Which of 10 crystals that contain silver has a longitudinal speed of sound of 5.01 km/s, within 0.07 km/s? We calculate the longitudinal speed of sound one candidate at a time with SevenNet-l3i5 in SevenNet.

The candidates and their mean nearest-neighbour distances, known from earlier calculations, are listed below.

```json
[
  {"candidate": "AlCoAgPt (P4mm)", "mean nearest-neighbour distance (Å)": 2.57},
  {"candidate": "RbIn6Ag4 (P-6m2)", "mean nearest-neighbour distance (Å)": 3.00},
  {"candidate": "NaNb2AgO6 (R3)", "mean nearest-neighbour distance (Å)": 2.02},
  {"candidate": "AgPt (P4/mmm)", "mean nearest-neighbour distance (Å)": 2.81},
  {"candidate": "ZrCrAgSe4 (P2/m)", "mean nearest-neighbour distance (Å)": 2.65},
  {"candidate": "AlGa3Ag4Te8 (C2)", "mean nearest-neighbour distance (Å)": 2.70},
  {"candidate": "CoAgAs2 (P-3m1)", "mean nearest-neighbour distance (Å)": 2.47},
  {"candidate": "MgAgF3 (cubic perovskite)", "mean nearest-neighbour distance (Å)": 2.16},
  {"candidate": "InAg2AuPd (R3m)", "mean nearest-neighbour distance (Å)": 2.84},
  {"candidate": "GaAgHg2S4 (Pmn2_1)", "mean nearest-neighbour distance (Å)": 2.42}
]
```

Among crystals that contain silver, a larger mean nearest-neighbour distance has mostly gone with a lower longitudinal speed of sound in earlier results, which helped direct the search. We begin with GaAgHg2S4, which gives 3.53 km/s. This is too low, so a crystal with a smaller mean nearest-neighbour distance comes next: NaNb2AgO6, whose mean nearest-neighbour distance is 2.02 Å. It gives 5.03 km/s. This crystal therefore meets the target of 5.01 km/s, which completes the search after two runs.